At which strain along [0001] under uniaxial stress does the density of SiC (R3m) reach 3.26 g/cm³, within 0.01 g/cm³? Calculations with Tersoff in LAMMPS answer this. Calculations are available only at -1.6, -0.8, 0, +0.8 and +1.6 %.

A first run at 0 % yields 3.30 g/cm³. The value so far is too high. Since stretching a crystal usually lowers its density, the next setting is +1.6 %, which gives 3.26 g/cm³. This is within the tolerance, so the search ends after two runs.